Finding the biaxial strain in the (0001) plane at which Zr2AgC (P6_3/mmc) reaches a target density of states near the Fermi level

We determine at what biaxial strain in the (0001) plane the density of states near the Fermi level of Zr2AgC (P6_3/mmc) comes to 0.791 states/eV per atom within a tolerance of 0.006 states/eV per atom. The calculations are carried out with PBEsol in Quantum ESPRESSO. The setup permits computations at -1, -0.5, 0, +0.5 and +1 %, and no further settings are included in the series.

The search opens with a run at 0 %, which gives 0.814 states/eV per atom.

The first value is above the target, and to learn which direction to take, we perform a second run at +0.5 %, where the result is 0.844 states/eV per atom.

The linear estimate from the last two runs places the target at roughly -0.38 %, so the next run is made at -0.5 %, the nearest setting available. It gives 0.787 states/eV per atom.

That is close enough to the target, so the search stops at this point, having taken three runs.